The task is to find, among 13 crystals of two elements, one with a longitudinal speed of sound of 3.9 km/s to within 0.2 km/s. I run PET-OMAD-S in UPET for one candidate after another. From earlier calculations I already have the mean nearest-neighbour distance for every candidate:

```
candidate            mean nearest-neighbour distance (Å)
TaN (NiAs type)                                    2.222
W3Si4 (I4/mmm)                                     2.574
Ba3Sr (Fm-3m)                                      4.180
CuW (P4/nmm)                                       2.567
Ta2Rh (I4/mcm)                                     2.640
ReSi (P2_13)                                       2.393
MoB2 (P6_3/mmc)                                    1.930
In2O3 (R-3c)                                       2.133
Cu2Au (cubic Laves)                                2.543
Si7Ge (P-4m2)                                      2.359
VCr (CsCl type)                                    2.490
LiAg2 (CdI2 type)                                  2.759
VC (rock salt)                                     2.058
```

In earlier results for crystals of two elements, the longitudinal speed of sound mostly went down when the mean nearest-neighbour distance went up. This guides the search.

1. The search begins with In2O3. Its longitudinal speed of sound is 5.8 km/s.
2. Above the target. A crystal with a larger mean nearest-neighbour distance comes next, W3Si4 with 2.574 Å, giving 6.1 km/s.
3. The rule of thumb fails for W3Si4: its result is further from the target. So the mean nearest-neighbour distance does not settle it, and I keep searching. A value above the target calls for a crystal with a larger mean nearest-neighbour distance. The choice falls on LiAg2 (2.759 Å), which yields 3.8 km/s.

This crystal meets the target, and I end the search.